G0W0@PBEsol calculations in VASP are used to identify, among 11 crystals that contain antimony, a crystal whose minimum direct gap equals 1.434 eV within 0.100 eV. One candidate is calculated at a time. The crystal structures were not relaxed in these calculations but taken from a prior relaxation with PBE. The following table gives the mean atomic mass of each candidate, which is known in advance.

```json
[
  {"candidate": "Zr2Co2SbAs", "structure": "R3m", "mean atomic mass (u)": 83},
  {"candidate": "Zr2Co2BiSb", "structure": "R3m", "mean atomic mass (u)": 105},
  {"candidate": "TaSbO5", "structure": "Pm", "mean atomic mass (u)": 55},
  {"candidate": "Li2TaSbO6", "structure": "P4/m", "mean atomic mass (u)": 41},
  {"candidate": "Al3GaSb2As2", "structure": "Fmm2", "mean atomic mass (u)": 68},
  {"candidate": "InAlSb2", "structure": "P-4m2", "mean atomic mass (u)": 96},
  {"candidate": "Li3Sb", "structure": "P6_3/mmc", "mean atomic mass (u)": 36},
  {"candidate": "K2NbSbO6", "structure": "Fm-3m", "mean atomic mass (u)": 39},
  {"candidate": "Li3Sb", "structure": "Fm-3m", "mean atomic mass (u)": 36},
  {"candidate": "BaMg2Sb2", "structure": "P-3m1", "mean atomic mass (u)": 86},
  {"candidate": "B2SbAs", "structure": "P3m1", "mean atomic mass (u)": 55}
]
```

The choice of candidates is guided by earlier results for crystals that contain antimony, in which those with a higher mean atomic mass mostly show a smaller minimum direct gap. Calculation of the first candidate, InAlSb2, gives 0.796 eV. A lower mean atomic mass is sought next because the value is too low, and Zr2Co2SbAs, with a mean atomic mass of 83 u, gives 1.378 eV. The target of 1.434 eV is thus met by this crystal, and no further candidates were examined.